### Matching the maximum zone-centre phonon frequency without LO shift of Pt2Si (I4/mmm) to a target by changing the shear strain between [100] and [001]

At which shear strain between [100] and [001] does the maximum zone-centre phonon frequency without LO shift of Pt2Si (I4/mmm) reach 343.60 cm⁻¹, within 0.80 cm⁻¹? We answer this with PBEsol calculations in the unnamed code. Runs are possible only at 0, +1.12, +2.25 and +3.38 %.

A first calculation at 0 % yields 341.02 cm⁻¹.

The first run was at an end of the available range, and the result came out too low. This leaves settings on one side only. The next choice is +1.12 %, which gives 344.12 cm⁻¹.

This is within the tolerance, so the search ends.